This entry finds the strain along [0001] under uniaxial stress at which the minimum direct gap of SrBi2O6 (P-31m) reaches 1.67 eV, within 0.01 eV. Calculations with PBE in FLEUR supply each value. The geometries rest on a prior relaxation with PBEsol, a different method from the one used for the values. Only the settings -3, -1.5, 0, +1.5 and +3 % are available for this search.

At 0 %, the first calculation gives 1.61 eV. The value is too low, and a single run gives no direction, so the next run uses -1.5 %. It yields 1.58 eV.

A linear estimate from the last two runs puts the target near +3.0 %. The run at +3 %, the closest setting available, gives 1.67 eV. This result is close enough to 1.67 eV, and the search ends after three runs.